Finding the biaxial strain in the (001) plane that gives Si2GeSn (P-4m2) the wanted strain normal to the plane

We seek the biaxial strain in the (001) plane at which Si2GeSn (P-4m2) attains a strain normal to the plane of 1.95 % to within 0.20 %, determining it through GFN1-xTB calculations in tblite. Only the settings -1.5, -0.75, +0.75 and +1.5 % are accessible to the calculations, which restricts the comparison to these points.

The opening run is made at +1.5 % and returns −1.84 %. The result so far was too low, and since a crystal that is stretched in a plane usually gets thinner across it, the next run used +0.75 %, which gave −0.94 %. A straight line through the last two runs reaches the target at about −1.66 %, and the nearest available setting, −1.5 %, gives 1.82 %. This lies within the tolerance, and the search ended there.

For reference, the table below lists every run discussed so far, arranged in the sequence in which it was performed.

```
strain (%)  normal strain (%)
1.5                     −1.84
0.75                    −0.94
−1.5                     1.82
```